A Young's modulus of 80.8 GPa, to within 7.0 GPa, is sought among 15 crystals of space group P3m1. Each candidate in turn is calculated with PBEsol in CP2K. Previous calculations give the mean nearest-neighbour distance for each of the candidates. These values are set out in the table that follows.

| candidate | mean nearest-neighbour distance (Å) |
|---|---|
| TaSi2B | 2.29 |
| TiSiC2 | 1.92 |
| Al3SbAs2 | 2.51 |
| Si5C | 2.13 |
| In3SbAs2 | 2.69 |
| Hg4Se3S | 2.63 |
| AlGaIn2Sb4 | 2.74 |
| SiC2 | 1.72 |
| SiPb3 | 2.81 |
| SiGe | 2.40 |
| ScInO3 | 2.12 |
| ScInN2 | 2.11 |
| AlIn2AsP2 | 2.49 |
| SrAlSiH | 2.13 |
| Cd3TeSeS | 2.63 |

For crystals of space group P3m1, previous results indicate that the mean nearest-neighbour distance and the Young's modulus tend to move in opposite directions, a larger mean nearest-neighbour distance mostly accompanying a lower Young's modulus. The next candidate is chosen with this in mind.

For Si5C, the first candidate, the Young's modulus comes out at 147.9 GPa. The value is too high. A crystal with a larger mean nearest-neighbour distance is taken next, SiGe (2.40 Å), and gives 123.7 GPa. The result is above the target, which points to a crystal with a larger mean nearest-neighbour distance. Al3SbAs2, whose mean nearest-neighbour distance is 2.51 Å, gives 86.6 GPa. The crystal sought has therefore been found, after three runs.